Calculations with PBEsol in VASP determine the pressure at which AlRu (CsCl type) has a Poisson's ratio of 0.2760, to within 0.0005. The available settings are limited to 0, 3, 6 and 12 GPa.

The first run, at 3 GPa, gives 0.2788.

This is above the target. To find which way to go, a second run follows at 0 GPa. It gives 0.2757.

This meets the target of 0.2760 within tolerance, so no further runs are needed.

Interpolation between runs puts exactly 0.2760 at about 0.29 GPa.